For NaN3 (C2/m), we look for the share of Na replaced by K that gives a density of 1.813 g/cm³ within 0.010 g/cm³. The density is calculated with PBEsol, using VASP 6.6.1. Only the following settings can be used in a run: 0, 33.3, 66.7 and 100 %.

Starting at 100 %, the calculation gives 1.670 g/cm³. The result of the first run, made at the edge of the range of settings, was below the target. This leaves settings on one side only. Of these, 66.7 % is run next, with the result 1.743 g/cm³. The linear estimate from the last two runs is about 35 %. At 33.3 %, the nearest available setting, the result is 1.812 g/cm³. The value is close enough to the target of 1.813 g/cm³, so no further run is needed.